## CoAg (R-3m): Fermi velocity as controlled by pressure

Using PBE in VASP 6.6.1, the pressure was adjusted from run to run to bring the Fermi velocity of CoAg (R-3m) to 3.576 ×10⁵ m/s, within 0.005 ×10⁵ m/s. The available settings are limited to 0, 3, 6, 9 and 12 GPa.

A first calculation at 0 GPa returns 3.647 ×10⁵ m/s.

The first run used a setting at one end of the available range, and its value was too high. Only settings on one side therefore remain, and the next is 3 GPa, which gives 3.622 ×10⁵ m/s.

The last two runs, joined by a straight line, point to about 8.5 GPa. Taking the nearest available setting, 9 GPa, gives 3.576 ×10⁵ m/s.

The value is accepted, being within the tolerance, and the search ends.